For SiO2 (Pa-3), the pressure is varied until the maximum zone-centre phonon frequency without LO shift comes to 847.0 cm⁻¹ within 0.8 cm⁻¹. Method: PBE0, program: the unnamed code. Runs are possible only at the following settings: 0, 1.5, 3 and 6 GPa.

The first run is made at 3 GPa. Result: 851.4 cm⁻¹.
Above target. To learn the direction, 0 GPa is tried next: 843.6 cm⁻¹.
The linear estimate is about 1.3 GPa. Nearest setting: 1.5 GPa. Result: 847.5 cm⁻¹.
This meets the target of 847.0 cm⁻¹ within the tolerance. No further runs were made.

All runs described above are listed below in the order in which they were carried out.

```
pressure (GPa)	max. phonon at Γ, no LO shift (cm⁻¹)
3	851.4
0	843.6
1.5	847.5
```